**Finding a crystal with a target electron affinity among films that contain carbon**

The task is to pick out, from 8 films that contain carbon, one that has an electron affinity of 2.3 eV within 0.1 eV. We calculate the electron affinity for a single candidate at a time with PBEsol, run in VASP. Earlier calculations have already provided the band gap for every candidate, as shown in the table below.

<table>
<tr><th>candidate</th><th>crystal structure</th><th>film</th><th>band gap (eV)</th></tr>
<tr><td>Ga4C3(11-20)</td><td>R-3m</td><td>6.7 Å</td><td>0.795</td></tr>
<tr><td>KLaC2O6(100)</td><td>Pmn2_1</td><td>7.7 Å</td><td>3.409</td></tr>
<tr><td>Cs2PtC2(11-20)</td><td>P-3m1</td><td>8.4 Å</td><td>0.717</td></tr>
<tr><td>SiC3(11-20)</td><td>R3m</td><td>5.6 Å</td><td>0.455</td></tr>
<tr><td>Pb3Se2C3O7(010)</td><td>–</td><td>8 Å, Se at the surface</td><td>1.727</td></tr>
<tr><td>SiC(11-20)</td><td>wurtzite</td><td>7.7 Å, H-capped</td><td>2.889</td></tr>
<tr><td>BC2N(110)</td><td>P222_1</td><td>7.7 Å</td><td>0.635</td></tr>
<tr><td>AlInTeC(11-20)</td><td>R3m</td><td>3.6 Å</td><td>0.920</td></tr>
</table>

Earlier results for films that contain carbon show that those with a larger band gap mostly have a smaller electron affinity, and we can use this to guide our choice. To get started, we calculate AlInTeC(11-20) and obtain 4.1 eV. This is too high, so we next try a crystal with a larger band gap: SiC(11-20), whose band gap is 2.889 eV. It gives 2.3 eV. With this result we have found the crystal we were after, and no further calculations are needed. In total, the search for 2.3 eV took two runs.